The question: which of 10 point defects in crystals that contain oxygen has a change in volume per atom of -3.426 %, within 0.200 %? The change in volume per atom is calculated with CHGNet 0.3.0 in the chgnet package, for one candidate at a time.

Earlier calculations give the distance to the site's neighbours of each candidate. They are listed below.

| candidate | crystal structure | defect | mean distance to neighbours (Å) |
|---|---|---|---|
| SiGeN2O | P2_1 | 16.7% B | 1.56 |
| NaTi2O3 | P-3m1 | 16.7% F | 2.27 |
| Zn2CdO3 | P6_3mc | P-doped, cell of 36 atoms | 2.44 |
| In3BiO6 | R3 | Ge-doped, cell of 30 atoms | 1.99 |
| NiO | R-3m | Cu-doped, cell of 28 atoms | 2.14 |
| Zr3HfO8 | Pmm2 | Ti-doped, cell of 24 atoms | 1.89 |
| MgGeO3 | C2/c | 12.5% Li | 2.15 |
| Sr2TiMnO6 | Fm-3m | Ni-doped, cell of 40 atoms | 2.00 |
| ZrHf2TiO8 | Pm | 6.25% N | 2.43 |
| Mg3ZnO4 | Pmm2 | Li-doped, +0.75% biaxial strain in the (010) plane, cell of 32 atoms | 2.12 |

For point defects in crystals that contain oxygen, earlier results link distance to the site's neighbours and change in volume per atom. Where the distance to the site's neighbours is larger, the change in volume per atom is mostly larger too. That steers the search.

Our first choice is Cu-doped NiO. The calculation gives 0.320 %. Too high. The next candidate should have a smaller distance to the site's neighbours. We take SiGeN2O with 16.7% B (1.56 Å), which gives -3.390 %. This is the crystal we were looking for.